### Locating the biaxial strain in the (001) plane at which GeSnBi4Te8 (C2/m) reaches the wanted volume per atom

At which biaxial strain in the (001) plane does the volume per atom of GeSnBi4Te8 (C2/m) come to 32.30 Å³, within 0.03 Å³? We answer this with MACE-MPA-0 runs in MACE. The only settings we can calculate are -2.25, -1.5, -0.75 and 0 %.

The run at 0 % gives 32.90 Å³. So far the value is too high, and stretching a crystal usually gives it more volume. This points to -1.5 % as the next setting. It gives 32.49 Å³. A straight line through the last two runs reaches the target at about -2.20 %. The nearest available setting is -2.25 %, and it gives 32.28 Å³. That lies close enough to 32.30 Å³, and the search ends after three runs.